## Screening crystals of space group P3m1 by minimum direct gap

This search covers 10 crystals of space group P3m1. The goal is a minimum direct gap of 2.12 eV, within 0.07 eV. Each candidate is calculated in turn with revTPSS in VASP. The crystal structures were relaxed with PBEsol before these calculations.

The mean atomic masses of all candidates are known in advance. They are shown below.

```
candidate  mean atomic mass (u)
ZnPb3Se4                    125
LaScO3                       46
Cd2PI                        96
Si4GeC5                      25
Cd2SeS                       84
MgCdS2                       50
MgCdTe2                      98
MgCdSe2                      74
YAlN2                        36
ZnCd5S6                      68
```

Earlier results for crystals of space group P3m1 show a trend. Those with a higher mean atomic mass mostly have a smaller minimum direct gap. This trend guides the choice of candidates.

First, ZnCd5S6 is calculated. It gives 1.40 eV. The value is too low. The next crystal, LaScO3, has a lower mean atomic mass of 46 u. The result is 3.92 eV. The result is above the target. The next candidate should have a higher mean atomic mass. That is MgCdS2, at 50 u, which gives 2.17 eV. The search is complete after three runs. This crystal meets the target.